### Setting the mean nearest-neighbour distance of ZrWSi2 (Pmmm) through control of pressure

At which pressure the mean nearest-neighbour distance of ZrWSi2 (Pmmm) reaches 2.5982 Å, within 0.0010 Å, is determined below by a series of LDA calculations in GPAW. The available runs are restricted to the settings 0, 3, 6 and 9 GPa.

The search starts at 0 GPa, where the result is 2.6077 Å.

The last value was too high. Because pressure usually brings the atoms closer together, the search continued at 3 GPa, where the value is 2.5980 Å. This lies within the tolerance, and the search is complete after two runs.